Choice of the share of Ti replaced by Ni for a wanted density in Ti6Si2B (P-62m)

For Ti6Si2B (P-62m), a density of 6.84 g/cm³ is wanted, within 0.20 g/cm³. The share of Ti replaced by Ni that gives it is found from MACE-MPA-0 calculations in MACE. No settings other than 0, 16.7, 50, 83.3 and 100 % can be used for the runs.

First, 16.7 % is tried. It gives 4.86 g/cm³. Too low a value is obtained. One run does not show the direction. A second run is therefore made at 0 %, with 4.47 g/cm³. The wrong way was taken. The search turns back, to 50 %. There, 5.79 g/cm³ is found. By a linear estimate, about 90 % is needed. This is rounded to 83.3 %. There, 6.90 g/cm³ is obtained. With this, the tolerance is met after four runs. No further runs are made.